The aim here is to find the thickness of a film with (001) faces that gives MgO (rock salt) a minimum direct gap of 3.908 eV within 0.010 eV. All calculations were done with LDA in SIESTA 5.4.2. Only 6.3, 8.4, 10.5 and 12.6 Å can be used as settings.

I started at 10.5 Å, which gives 4.061 eV.

This is above the target, and a single run does not show which way to go, so I made a second run at 6.3 Å. It gives 3.904 eV.

That is close enough to the target of 3.908 eV, and no further runs were needed.